# Finding the biaxial strain in its plane that gives GaIn5Se6 (single layer) a chosen mean nearest-neighbour distance

For GaIn5Se6 (single layer), the task is to find the biaxial strain in its plane at which the mean nearest-neighbour distance equals 2.6060 Å to within 0.0020 Å. The runs below are LDA calculations done in CP2K. The set of allowed settings is limited to 0, +1.2, +2.4 and +4.8 %.

As a starting point, we take 0 %. The result is 2.5604 Å.

We know that stretching a crystal usually moves its atoms apart. With the current value too low, this points to +1.2 % as the next setting, which gives 2.5713 Å.

Following a straight line through the last two points, the target should lie near +5.0 %. So the next run is at +4.8 %, the closest setting, and gives 2.6050 Å.

With this result close enough to 2.6060 Å, the search ends after three runs.